At which biaxial strain in the (0001) plane does the density of TiSiC2 (R3m) reach 3.652 g/cm³, within 0.008 g/cm³? I answer this with PBEsol calculations in GPAW 26.7.0. I can give results for -1.5, -0.75, 0, +0.75 and +1.5 % only, since these are the settings at which runs are possible.

The run at +1.5 % comes first and gives 3.493 g/cm³. Because stretching a crystal usually lowers its density and the current value is too low, the next setting to try is +0.75 %. It gives 3.530 g/cm³. Drawing a straight line through the last two results, I expect the target at about -1.72 %. At -1.5 %, the nearest setting, I get 3.648 g/cm³. This is within the tolerance, so I stopped after three runs.

The table below lists all runs described above, in the order I made them.

| strain (%) | density (g/cm³) |
|---|---|
| 1.5 | 3.493 |
| 0.75 | 3.530 |
| -1.5 | 3.648 |